# Locating the biaxial strain in the (0001) plane at which BeO (wurtzite) attains a target band gap

This search seeks the biaxial strain in the (0001) plane for which BeO (wurtzite) has a band gap of 9.88 eV, with a tolerance of 0.04 eV. Each run is a G0W0@PBE calculation performed in VASP. Structural relaxation was carried out beforehand with a different method, PBE. Within this study, a crystal can be evaluated at 0, +1.2, +2.4 and +3.6 % only.

The first run, at 0 %, gives 10.15 eV.
The first run lay at the limit of the available settings, and its value is too high. Of the settings left, +1.2 % is taken next. The result is 9.87 eV.
This value satisfies the tolerance, and the search therefore ends.